### Which of the crystals of space group Pnma that contain oxygen reaches the wanted bulk modulus?

Our aim is a crystal with a bulk modulus of 105.3 GPa, within 2.0 GPa, among 8 crystals of space group Pnma that contain oxygen. We calculate candidates one after the other with PBE in the unnamed plane-wave code. For each candidate, the mean nearest-neighbour distance is already known from earlier calculations:

```
candidate	mean nearest-neighbour distance (Å)
CrHO2	1.40
GaHO2	1.41
AlHO2	1.39
SrZnO2	2.13
YCoO3	2.00
ScHO2	1.46
HfSO5	1.61
SrMgO2	2.14
```

The search relies on earlier results for crystals of space group Pnma that contain oxygen, in which a larger mean nearest-neighbour distance mostly comes with a lower bulk modulus.

We start with GaHO2, which gives 123.3 GPa.

The result is too high, so we move to a crystal with a larger mean nearest-neighbour distance: HfSO5, with 1.61 Å. It gives 105.1 GPa.

This is the crystal in question, and the search ends after two runs.